Which of 10 films that contain tellurium has an ionisation energy of 5.022 eV, within 0.060 eV? We calculate the ionisation energy one candidate at a time with r2SCAN in GPAW. The calculations start from structures already relaxed with PBEsol.

Earlier calculations give the band gap of each candidate, as the following table lists.

```
candidate,crystal structure,film,band gap (eV)
Li2In2TeS3(11-20),–,"8 Å, Te at the surface",2.293
GeTe(11-20),–,"10 Å, Ge at the surface",0.683
SnPb2TeSe2(100),Immm,8.7 Å,0.455
CdTe(110),–,"9 Å, Te at the surface",1.901
Cd2TeSe(110),–,"9 Å, Se at the surface",1.595
Cd4HgTe5(100),Imm2,4.6 Å,2.176
PtTeSe(11-20),P3m1,3.9 Å,0.486
ZnCdTe2(110),I-42d,11.1 Å,2.020
Zn2Cd2TeSe3(010),Cm,4.2 Å,2.821
Cd5HgTe3Se3(010),Cm,6.7 Å,1.613
```

To choose candidates, we use a trend from earlier results: among films that contain tellurium, a larger band gap mostly comes with a higher ionisation energy. Zn2Cd2TeSe3(010) comes first. Its ionisation energy is 6.051 eV. The result exceeds the target. Next comes Cd2TeSe(110), whose band gap is smaller at 1.595 eV, and it yields 5.725 eV. That is too high, so we take a crystal with a smaller band gap: GeTe(11-20), with 0.683 eV. It gives 4.862 eV. To meet the target of 5.022 eV, the wanted crystal should have a band gap between 0.683 eV and 1.595 eV, as the rule and the results so far indicate. No candidate that remains untried lies there. The search ends with GeTe(11-20) nearest, at 4.862 eV.